## La2PbS4 (I-42d): setting the mean nearest-neighbour distance through the choice of biaxial strain in the (110) plane

To find the biaxial strain in the (110) plane at which La2PbS4 (I-42d) has a mean nearest-neighbour distance of 2.875 Å (within 0.002 Å), I ran a series of PET-OMAD-S calculations in UPET. The available settings are limited to -2.4, -1.6, -0.8 and 0 %, so the answer has to be taken from among these.

At 0 %, the calculation gives 2.914 Å.

At this point the result is too high. It is known that stretching a crystal usually moves its atoms apart, so the search moves to −1.6 %. This gives 2.888 Å.

Drawing a straight line through the two most recent points puts the target near −2.40 %, so the next run is at −2.4 %, the closest setting available, and it yields 2.875 Å.

With the result inside the tolerance, the search stops at this point.